## The Debye temperature across crystals that contain phosphorus and the choice of a candidate

The task is to identify, among 11 crystals that contain phosphorus, a crystal whose Debye temperature equals 240.7 K within 10.0 K. Calculations are performed with PET-OMAD-S in UPET for one candidate at a time. The candidates are listed below together with their mean atomic mass, which is known beforehand.

```
candidate          mean atomic mass (u)
In4As3P (P-43m)                    89.4
TaNbP2 (R-3m)                      84.0
Al5B2P7 (R3m)                      26.7
Ga6SbAs2P3 (P3m1)                  65.2
Sc4AsP3 (Pm-3m)                    43.5
Ga4B3P7 (Cm)                       37.7
In3SbAsP (Imm2)                    95.4
Al3As2P (P3m1)                     43.6
Al8Sb3As2P3 (Pm)                   51.5
Sc4As3P (Pm-3m)                    54.4
Al4BiP3 (Amm2)                     51.2
```

In earlier results for crystals that contain phosphorus, those with a higher mean atomic mass have mostly shown a lower Debye temperature, and the selection of candidates relies on this.

For Sc4AsP3, with which the search opens, the result is 474.0 K.

Since the result lies above the target, we turn to a crystal with a higher mean atomic mass, namely In4As3P at 89.4 u. It gives 245.6 K.

The crystal therefore matches the target within the tolerance and is the one the search was looking for.